The question is which of 11 crystals of three elements reaches an elastic constant C13 of 35.3 GPa, within 2.0 GPa. Each candidate is calculated in turn, with BEEF-vdW in VASP. For each candidate, earlier calculations provide the formation energy. These values are listed below.

| candidate | formation energy (eV/atom) |
|---|---|
| Y2Sc2O (P4/mmm) | −1.16 |
| CuInS2 (P-4m2) | −0.54 |
| Sr2PbO4 (I4/mmm) | −2.06 |
| Sb2SeO2 (I4/mmm) | −0.89 |
| ScAuO2 (R-3m) | −2.28 |
| TlAgS2 (I-42d) | −0.17 |
| ScAuTe2 (R-3m) | −0.72 |
| Sr2SiO4 (I4/mmm) | −2.86 |
| TlCuS2 (P-4m2) | −0.24 |
| AlGaIr2 (P4/mmm) | −0.66 |
| NaBeBi (P6_3/mmc) | 0.05 |

Among crystals of three elements, a higher formation energy mostly goes with a lower elastic constant C13, according to earlier results. We use this to choose the next candidate. The search starts with Sr2SiO4. Result: 78.9 GPa. The last result is too high, so the search moves to a higher formation energy. Sr2PbO4 (−2.06 eV/atom) gives 58.5 GPa. A linear estimate places the target near a formation energy of −1.15 eV/atom. The next candidate is Y2Sc2O (−1.16 eV/atom), the closest of those remaining, with a result of 58.9 GPa. The result of Y2Sc2O contradicts the rule of thumb. It lies further from the target. The formation energy is not the only factor. The search goes on. To lower the result, the search moves to a higher formation energy: ScAuTe2, with −0.72 eV/atom, gives 31.2 GPa. A straight line through the last two results puts the target at a formation energy of about −0.79 eV/atom. Of the candidates left, Sb2SeO2 comes nearest with −0.89 eV/atom, and it gives 36.5 GPa. It matches 35.3 GPa within the tolerance. The search ends with this crystal.